Calculations with PBEsol in VASP 6.6.1 were used to determine at which strain along [111] under uniaxial stress the electronic permittivity of Cs2SeBr6 (Fm-3m) comes to 4.606, within 0.010. Runs are available at -2.4, -1.2, 0, +1.2 and +2.4 % and at no other settings, which means the setting in question can only be one of these.

Starting at 0 %, the calculation gives 4.511. The result falls short of the target, and a second point is needed to tell which way to move. At +2.4 %, the value is 4.407. Drawing a straight line through the two most recent points puts the target at roughly -2.2 %, and the run at -2.4 %, the nearest available setting, yields 4.603. Since the value is within the tolerance, the search ends at this run, having used three runs in total.